The question was at which strain along [001] under uniaxial stress the volume per atom of CdTe (zinc blende) came to 36.478 Å³, within 0.006 Å³. This was answered by PBE calculations in SIESTA 5.4.2. Runs were possible only at -1, -0.5, 0, +0.5 and +1 %.

Run 1 was made at +0.5 % and gave 36.432 Å³. Result too low. Because stretching a crystal usually gives it more volume, the search moved to +1 %, which returned 36.478 Å³. This result was close enough to the target of 36.478 Å³, within the tolerance, and the search was finished.